Aim: find the share of Ge replaced by Si at which Ge3Sn (P3m1) has a density of 3.684 g/cm³ (tolerance 0.060 g/cm³). Method: PBE, run in ABINIT. The available settings are 0, 16.7, 66.7, 83.3 and 100 %. No runs are possible between or beyond them.

Began at 100 % and got 3.510 g/cm³. A value below the target at the end of the range leaves only one direction open. The run with 66.7 % comes next and gives 4.119 g/cm³.

The last two runs, joined by a straight line, meet the target at roughly 90 %. Using 83.3 %, the nearest available, gives 3.821 g/cm³. No setting meets the tolerance. 83.3 % and 100 % are neighbours and the target of 3.684 g/cm³ lies between their results, but neither is close enough. Closest is 83.3 %, at 3.821 g/cm³. A straight line between the two reaches the target at about 91 %.